### Identifying a crystal with a specified maximum zone-centre phonon frequency without LO shift among crystals that contain aluminium

We sought the crystal among 10 crystals that contain aluminium whose maximum zone-centre phonon frequency without LO shift is 343 cm⁻¹, within 10 cm⁻¹. The maximum zone-centre phonon frequency without LO shift was calculated for one candidate at a time with MACE-MPA-0 in MACE. Earlier calculations provide the mean nearest-neighbour distance for every candidate. These values are given in the following table.

| candidate | mean nearest-neighbour distance (Å) |
|---|---|
| Sc3AlO6 (R3) | 1.990 |
| Ti3AlN4 (C2/m) | 2.064 |
| Al2NiCuRu2 (P4mm) | 2.545 |
| CaAl2Ga2 (Imm2) | 2.702 |
| Al2Pt (antifluorite) | 2.569 |
| AlCuRh (Pmmm) | 2.442 |
| TiAlWC (R3m) | 2.267 |
| Ta3AlC4 (Cmmm) | 2.204 |
| La2MnAl8 (P4/mmm) | 2.857 |
| Zr4AlC3 (P6_3/mmc) | 2.389 |

Earlier results for crystals that contain aluminium show that those with a larger mean nearest-neighbour distance mostly have a lower maximum zone-centre phonon frequency without LO shift. This trend guides the choice of candidates.

We started with CaAl2Ga2, which gave 324 cm⁻¹. Since the value was below the target, we chose a crystal with a smaller mean nearest-neighbour distance. The choice was Al2Pt, at 2.569 Å, which gave 283 cm⁻¹. Al2Pt did not follow the rule of thumb, since its result lay further from the target. The mean nearest-neighbour distance is thus only a partial guide. To raise the result, the next candidate needed a smaller mean nearest-neighbour distance. AlCuRh, with 2.442 Å, gave 339 cm⁻¹. It is therefore the crystal that was looked for. The search required three runs.